To find which of 14 crystals of space group R32 reaches a volume per atom of 12.401 Å³ within 0.200 Å³, the candidates are calculated in turn with MACE-MPA-0+D3(BJ) in MACE 0.3.16. The mean atomic mass of each candidate is already known and is listed below.

```
candidate,mean atomic mass (u)
LuAlO3,50.0
BaAl2SnO6,40.6
AlGaSe3,66.7
ScGaO3,32.5
AlGaO3,28.9
BaSc2SnO6,44.2
AlB5N6,13.8
MgGeO3,29.0
MgAl2SnO6,29.3
ScInO3,41.6
BaAl2B2O7,27.1
BaSc2HfO6,50.2
CrBiO3,61.8
LaYAl2O6,37.8
```

Previous results for crystals of space group R32 point to a common trend, in which candidates with a higher mean atomic mass mostly have a larger volume per atom. This trend is used to pick the next candidate.

The search begins with BaAl2SnO6, which gives 11.360 Å³. Since the value is too low, a candidate with a higher mean atomic mass is chosen next. This is BaSc2SnO6, whose mean atomic mass is 44.2 u, and its result is 13.719 Å³. From the last two points, a straight line predicts a mean atomic mass of roughly 42.2 u. The nearest remaining crystal is ScInO3, with 41.6 u. It yields 12.414 Å³. That meets the target of 12.401 Å³ within the tolerance, and the search stops after three runs.